Using VASP with PBE, we search for the pressure giving Cr4AlCuS8 (F-43m) a density of 4.056 g/cm³, within 0.020 g/cm³. Any run has to use one of 0, 3, 6, 9 and 12 GPa.

First, at 0 GPa: 3.729 g/cm³. Next comes 3 GPa, chosen because pressure raises the density and the value so far is too low. This run gives 3.845 g/cm³. Next, a linear estimate: about 8.5 GPa. The nearest available setting is 9 GPa, and it gives 4.045 g/cm³. That is close enough to the target of 4.056 g/cm³, and the search stops here.